Determination of the strain along [110] under uniaxial stress at which ZrHfTi2O8 (P422) attains a prescribed minimum direct gap

For ZrHfTi2O8 (P422), the strain along [110] under uniaxial stress is sought at which the minimum direct gap equals 2.942 eV within a tolerance of 0.009 eV. The calculations are done with PBEsol in VASP. Runs are possible at -4.5, -3, -1.5 and 0 %, and at no intermediate or other setting.

At -3 %, the first calculation yields 2.886 eV. As the value falls short of the target and one point gives no direction, a second calculation is carried out at -4.5 %. It yields 2.834 eV. A linear estimate from the last two results places the target at about -1.4 %. The closest setting available, -1.5 %, gives 2.944 eV. The result agrees with the target of 2.942 eV within the tolerance, so the search is complete after three runs.